At which biaxial strain in the (001) plane does the minimum direct gap of Na2S (antifluorite) come to 3.42 eV, to within 0.01 eV? This question is addressed through HSE06@PBE calculations carried out in GPAW. The structures used here were relaxed beforehand with PBE. The available settings are limited to -1.6, -0.8, 0, +0.8 and +1.6 %, and calculations at intermediate values are not possible.

The initial run was made at 0 % and produced 3.39 eV. The value falls short of the target, but from one run it cannot be told which way to go. A second calculation at -0.8 % was carried out for this reason and yielded 3.42 eV. The tolerance is met, and the search is accordingly closed.